### Finding a crystal with the wanted ionisation energy among films with (11-20) faces

We have 13 films with (11-20) faces and want the one whose ionisation energy is 4.45 eV, give or take 0.06 eV. Using PBE in CP2K 2026.2, we compute the ionisation energy candidate by candidate. The geometries come from an earlier relaxation with PBEsol. From earlier calculations we already know the band gap of each candidate:

```
candidate	crystal structure	film	band gap (eV)
Pb5TeSe2S2(11-20)	R-3m	4.3 Å	1.50
ScAlGaN3(11-20)	P3m1	8.1 Å	1.84
Pb4SeS3(11-20)	R-3m	8.4 Å	1.19
Zn5Se2S3(11-20)	R3m	3.9 Å	3.00
LuScNi2Sb2(11-20)	R3m	4.3 Å	0.32
SnPbSeS(11-20)	P3m1	4.1 Å	1.38
Zn3CdHgS5(11-20)	R3m	7.8 Å	1.81
Ga2SbAs(11-20)	R3m	10.4 Å	0.61
In2AsP(11-20)	R3m	4.2 Å	1.68
GePb2C(11-20)	R3m	4.0 Å	0.48
B3BiSbAs(11-20)	P3m1	3.7 Å	0.98
Cs2NaBr3(11-20)	P-3m1	7.1 Å	3.60
CdAs2O6(11-20)	P-31m	9.8 Å	1.46
```

For films with (11-20) faces, earlier results suggest a simple rule: a larger band gap mostly means a higher ionisation energy. We follow it here. Starting with SnPbSeS(11-20), we get 4.89 eV. Too high, so we move to a smaller band gap and try B3BiSbAs(11-20) (0.98 eV), which gives 4.78 eV. Above the target, so we choose Ga2SbAs(11-20), whose band gap of 0.61 eV is smaller, and obtain 4.64 eV. The value is too high. Going to a smaller band gap, the next candidate is GePb2C(11-20) at 0.48 eV, giving 4.49 eV. This crystal meets the target, and we stop after four runs.